**On the choice of pressure that gives SrTe (rock salt) a desired volume per atom**

The question here is at which pressure the volume per atom of SrTe (rock salt) reaches 34.7 Å³, within 0.2 Å³, and calculations with PET-OMAD-S in UPET 0.3.1 are used to answer it. Only the settings 0, 0.5, 1 and 2 GPa are open to calculation, which means that the value in question has to be located within this fixed set.

At 0 GPa, the starting point, the result is 36.1 Å³. It is known that pressure lowers the volume per atom. With the current value too high, this fixes the side on which the search must continue, and the run with 1 GPa returned 35.0 Å³. Since the last step moved towards the target without reaching it, the setting is carried on to 2 GPa, which yields 34.2 Å³. With 1 GPa and 2 GPa adjacent among the available settings and their results lying on opposite sides of 34.7 Å³, no setting remains that could satisfy the tolerance. The nearest result, 35.0 Å³, comes from 1 GPa. A linear estimate between the two suggests that the target would be met at about 1.37 GPa.